### Selecting a crystal from crystals that contain germanium by its Debye temperature

I search 9 crystals that contain germanium for a Debye temperature of 659.7 K, within 20.0 K, calculating each candidate in turn with PET-OMAD-S+D3(BJ) in UPET. Below, each candidate is listed with its mean atomic mass, which I already have.

| candidate | mean atomic mass (u) |
|---|---|
| MgGeN2 (I-42d) | 31.24 |
| ZnGeN2 (R-3m) | 41.51 |
| SiGeSe2S2 (P1) | 53.80 |
| Si2Ge3SnN8 (Pm) | 36.06 |
| Ru4Si3Ge (R3) | 70.15 |
| SiGe5N8 (R-3m) | 35.95 |
| Si7GeC8 (Pm) | 22.83 |
| AlGeP (P3m1) | 43.53 |
| GeSnO4 (Cmmm) | 42.56 |

For crystals that contain germanium, earlier results link a higher mean atomic mass to a lower value of Debye temperature in most cases. I pick candidates with this in mind.

My first run is for AlGeP, and the result is 418.5 K. Below the target. A crystal with a lower mean atomic mass comes next, MgGeN2 with 31.24 u, giving 605.1 K. A linear estimate from the last two results gives a mean atomic mass of roughly 27.64 u. The closest remaining candidate is Si7GeC8 (22.83 u), which yields 1037.6 K. I did not find a suitable crystal. Based on the results and the guiding rule, the target of 659.7 K calls for a mean atomic mass between 22.83 u and 31.24 u, and the candidates not yet computed all lie outside that range. Over three runs, the closest result was for MgGeN2, with 605.1 K.